**Picking one of the crystals of space group P6_3/mmc by its volume per atom**

The search runs over 15 crystals of space group P6_3/mmc. The target volume per atom is 11.848 Å³, within 0.600 Å³. One candidate at a time gets an LDA calculation in SIESTA.

Before any run, we have the mean atomic mass of each candidate. It is listed below.

```
candidate,mean atomic mass (u)
Sn,118.71
ScInSe3,79.34
Na3Sb,47.68
BaAgP,92.06
V2AlC,35.22
ZnSn3,105.38
Mo3SiC2,56.66
KZnP,45.15
In,114.82
CaAgAs,74.29
TiS2,37.33
WSe2,113.93
NbSe2,83.62
TaGe,126.79
Li3Sb,35.65
```

Here is a rule of thumb for crystals of space group P6_3/mmc. When the mean atomic mass is higher, the volume per atom is mostly larger, too. Earlier results support this, and we use it to choose.

Take TiS2 first. It gives 17.731 Å³. That is too high. So we want a crystal whose mean atomic mass is lower. We take V2AlC, with a mean atomic mass of 35.22 u. It gives 11.502 Å³. That is close enough to the target. This crystal is the one, and it took two runs to find.